**Biaxial strain in the (001) plane required for a given Fermi velocity of Ni2Cu (I4/mmm)**

Calculations with PBEsol in VASP 6.6.1 are used to find the biaxial strain in the (001) plane that brings the Fermi velocity of Ni2Cu (I4/mmm) to 2.293 ×10⁵ m/s within 0.004 ×10⁵ m/s. Only the following settings can be evaluated: -1, 0, +1 and +2 %.

The search begins at 0 %, which gives 2.276 ×10⁵ m/s. Since the result falls short of the target and the direction is not yet known, a further run is made at -1 %, giving 2.294 ×10⁵ m/s. This satisfies the tolerance, and the search is concluded.